Searching crystals of space group P1 for a target formation energy

Looking among 10 crystals of space group P1 for a formation energy of -0.43 eV/atom within 0.07 eV/atom. Formation energy is calculated for one candidate at a time, with r2SCAN in the unnamed code.

Mean nearest-neighbour distance for each candidate, from earlier calculations:

| candidate | mean nearest-neighbour distance (Å) |
|---|---|
| YGa9In2N12 | 1.96 |
| ZnGa2CdCu2S6 | 2.30 |
| AlGaCu2SeS3 | 2.29 |
| ScGa11Ge6O30 | 1.82 |
| ScInSiGeO7 | 1.75 |
| AlIn5SbAs3PN | 2.37 |
| AlGaIn2Se4S2 | 2.49 |
| AlTlCu2SeS3 | 2.34 |
| AlInCu2SeS3 | 2.32 |
| Nb2PtIrW2Mo2 | 2.57 |

The choice is guided by earlier results for crystals of space group P1: where the mean nearest-neighbour distance is larger, the formation energy is mostly higher.

First candidate: AlIn5SbAs3PN, formation energy -0.28 eV/atom. The result is too high, so ZnGa2CdCu2S6 follows, its mean nearest-neighbour distance smaller at 2.30 Å. Result -0.76 eV/atom. By a straight line through the last two points, the target lies near 2.35 Å in mean nearest-neighbour distance. AlTlCu2SeS3 (2.34 Å) is nearest and gives -0.61 eV/atom. For the wanted crystal, the search rule and the results so far give a mean nearest-neighbour distance between 2.34 Å and 2.37 Å. All untried candidates lie outside this range, so the search ends without a match. AlIn5SbAs3PN came closest, at -0.28 eV/atom.